# Screening crystals that contain lithium for a target basal-plane lattice thermal conductivity at 300 K

The question is which of 8 crystals that contain lithium has a basal-plane lattice thermal conductivity at 300 K of 33.28 W/(m K), within 0.60 W/(m K). The basal-plane lattice thermal conductivity at 300 K is calculated for one candidate at a time with PET-MAD-S 1.6 in UPET 0.3.1. The known values of mean atomic mass for all candidates are given in the following table.

```json
[
  {"candidate": "Li8PtO6 (R-3)", "mean atomic mass (u)": 23.1},
  {"candidate": "LiGeBO4 (I-4)", "mean atomic mass (u)": 22.1},
  {"candidate": "LiGaSe2 (I-42d)", "mean atomic mass (u)": 58.7},
  {"candidate": "BaLiP (P-6m2)", "mean atomic mass (u)": 58.4},
  {"candidate": "BaLiBi (P-6m2)", "mean atomic mass (u)": 117.8},
  {"candidate": "Li8SnO6 (R-3)", "mean atomic mass (u)": 18.0},
  {"candidate": "BaLiAs (P-6m2)", "mean atomic mass (u)": 73.1},
  {"candidate": "LiBO2 (I-42d)", "mean atomic mass (u)": 12.4}
]
```

For crystals that contain lithium, earlier results show that a higher mean atomic mass mostly goes with a lower basal-plane lattice thermal conductivity at 300 K. This was used to guide the choice.

The first candidate is BaLiAs, for which a basal-plane lattice thermal conductivity at 300 K of 3.34 W/(m K) is obtained.

As the result is below the target, LiBO2 was chosen next for its lower mean atomic mass (12.4 u). This gives 33.26 W/(m K).

The result lies within tolerance, so this is the crystal being searched for.